# Finding the strain along [0001] under uniaxial stress that gives Na6BiSb (P-6m2) a chosen band gap

Calculations with r2SCAN in GPAW 26.7.0 are used to find at which strain along [0001] under uniaxial stress the band gap of Na6BiSb (P-6m2) equals 0.599 eV, within 0.006 eV. The crystal structures had been relaxed with PBEsol before these calculations. Calculations are available only at -1, 0, +1 and +2 %.

A first run at +2 % yields 0.516 eV.

At the first setting, which lies at the edge of the range, the value was too low. The search continues on the only side left, with 0 %, and the result is 0.603 eV.

Since the value is now within the tolerance, no further runs are needed. The search took two runs in all.

An interpolation between runs places exactly 0.599 eV at about +0.09 %.